Calculations with r2SCAN in VASP 6.6.1 are used to find the biaxial strain in the (100) plane at which Ag3Sb (Pmm2) has a volume per atom of 19.854 Å³, to within 0.020 Å³. The choice is limited to -2, -1, 0, +1 and +2 %, because runs were possible only at these settings.

We start at 0 %, which gives 19.683 Å³. Up to this point the value was too low. It is known that stretching a crystal usually gives it more volume, so the search moved to +1 % and obtained 19.848 Å³. The result lies close enough to 19.854 Å³ to count as a match, and the search stopped here.